## A target minimum direct gap for Si3N4 (I-43d): search over the pressure

The minimum direct gap of Si3N4 (I-43d) is to be brought to 4.281 eV, within 0.008 eV. The required pressure is found by runs with PBEsol, done in FLEUR. Available settings: 0, 4, 8, 12 and 16 GPa. No other settings can be run.

The starting point is 8 GPa. There, 4.218 eV is found. Too low a value is obtained. One run does not show the direction. A second run is therefore made at 12 GPa, with 4.254 eV. From a linear estimate, the target is expected near 15.0 GPa. So 16 GPa is used, as the closest setting. The result is 4.286 eV. With this, the tolerance is met after three runs. No further runs are made.